For Li2AlNiO4 (C2/m), we seek the biaxial strain in the (001) plane that yields a strain normal to the plane of -0.442 % to within 0.100 %, by means of PBEsol calculations in Quantum ESPRESSO. No settings other than -1.5, -0.75, +0.75 and +1.5 % were included in the calculations.

An initial run at +1.5 % yields -0.939 %. The present value is too low. Because a crystal that is stretched in a plane usually gets thinner across it, the appropriate next setting is +0.75 %, and this yields -0.507 %. This value meets the target within the tolerance, and no further calculations are required.